Using PBEsol in Quantum ESPRESSO 7.5, we search for the biaxial strain in the (001) plane at which the phonon-limited electron mobility at 300 K normal to the strained plane of ScInN2 (P-4m2) equals 509.63 cm²/(V s), give or take 1.00 cm²/(V s). Mobilities combine HSE06 bands (VASP) with GGA electron–phonon couplings (Quantum ESPRESSO). Since calculations could be done at -1, -0.5, 0, +0.5 and +1 % only, the question must be answered among these values.

Starting at 0 %, we find 496.74 cm²/(V s). This is too low, and a single run does not tell us which way to move, so a second run is made at -1 %. It gives 485.68 cm²/(V s).

From a straight line through the two latest points, the target should lie at roughly +1.17 %. A run at +1 %, the nearest setting to this, yields 509.83 cm²/(V s). This lies within the tolerance, so 509.63 cm²/(V s) counts as reached after three runs in total.